Among 14 crystals that contain manganese, which one reaches a formation energy of -0.6090 eV/atom, to within 0.1000 eV/atom? Candidates are calculated one by one with PBEsol in GPAW.

The following table gives the known mean atomic mass for every candidate.

```
candidate                  mean atomic mass (u)
LaMnO3 (cubic perovskite)                  48.4
Mn2FeAs6C6 (P-31m)                         45.8
Mn3CoNiPt (P4mm)                           79.6
Mn3Ni2Pt (Cmmm)                            79.5
BaMnF6 (Fm-3m)                             38.3
MnW2Si (Heusler)                          112.7
LaMnAg2 (P4/mmm)                          102.4
MnH4BrClO2 (Cm)                            22.9
La2MnFeSi2 (P-4m2)                         74.1
V2MnFe (P4/mmm)                            53.2
CsMnSb (P4/nmm)                           103.2
LaMnGa2 (P4/mmm)                           83.3
Mn3Cu3Sn2 (P4mm)                           74.1
HfTiNb4Mn2P4 (Pm)                          69.3
```

Earlier results for crystals that contain manganese show that those with a higher mean atomic mass mostly have a higher formation energy. This guides the choice of the next candidate.

Starting with Mn3Ni2Pt, the formation energy is -0.0050 eV/atom. Since the value is too high, a lower mean atomic mass is needed. HfTiNb4Mn2P4 has 69.3 u and gives -0.8970 eV/atom. Below target. The next choice is La2MnFeSi2, with a higher mean atomic mass of 74.1 u, giving -0.5516 eV/atom. This is the crystal that was looked for, so the search ends here.